# The biaxial strain in the (0001) plane at which WC (WC type) reaches a given density

This part of the data set asks at which biaxial strain in the (0001) plane the density of WC (WC type) reaches 14.669 g/cm³, within 0.040 g/cm³. The answer comes from calculations with PBE in VASP. Within this data set, results can only be looked up at 0, +1, +2 and +3 %.

At 0 %, the first calculation gives 15.410 g/cm³. We know that stretching a crystal usually lowers its density. With the value so far too high, the next run is placed at +1 %. It gives 15.159 g/cm³. Following a straight line through the two most recent runs, the target would be met at roughly +3.0 %. At +3 %, the nearest setting, the result is 14.678 g/cm³. This meets the target of 14.669 g/cm³ within the tolerance. The search took three runs in total.